At which biaxial strain in the (001) plane does the in-plane stress of BaSrRu2O6 (I-42m) come to 2.33 GPa, within 0.60 GPa? This is found out here by a series of calculations with PBE, carried out in the unnamed code. It should be kept in mind that runs are possible at -2, -1, +1 and +2 % and at no other settings.

A value of -6.05 GPa is found in the first run, which is made at -2 %. A value that is too low has been obtained. As more stretching needs more tensile stress, the next run is made at -1 %. This run yields -2.95 GPa. By a linear estimate through the last two points, about +0.7 % would be needed. The run is therefore made at +1 %, the nearest available setting, and gives 2.72 GPa. The difference from the target, 2.33 GPa, is now within the tolerance, so the search can be ended.

For reference, every run made so far is given below, in order.

| strain (%) | in-plane stress (GPa) |
|---|---|
| -2 | -6.05 |
| -1 | -2.95 |
| 1 | 2.72 |